This record addresses the following question: which of 12 crystals of space group P4mm that contain germanium has a c-axis Drude plasma energy of 3.16 eV, within 0.06 eV? The c-axis Drude plasma energy is calculated for one candidate at a time with r2SCAN in the unnamed plane-wave code. Earlier calculations give the following values of volume per atom for the candidates.

| candidate | volume per atom (Å³) |
|---|---|
| Ni2Ir2SiGe | 12.70 |
| Ti2V2SiGe | 14.66 |
| Ni2Ru2SiGe | 12.67 |
| VIrRuGe | 13.71 |
| Ti2Mo2SiGe | 15.69 |
| TiTaV2Ge2 | 15.05 |
| ZrTaV2Ge2 | 15.94 |
| HfTaV2Ge2 | 15.73 |
| Ti2W2SiGe | 15.85 |
| TiMoGe2 | 15.51 |
| TaV2MoGe2 | 14.85 |
| Ni2Pd2SiGe | 13.03 |

Earlier results for crystals of space group P4mm that contain germanium show that those with a larger volume per atom mostly have a lower c-axis Drude plasma energy. This guides the choice of the next candidate. For HfTaV2Ge2, the first crystal calculated, the c-axis Drude plasma energy is 2.37 eV. Since the result is below target, TaV2MoGe2 is chosen for its smaller volume per atom of 14.85 Å³. It gives 3.13 eV. As the result falls within the tolerance, this crystal is the one the search was for.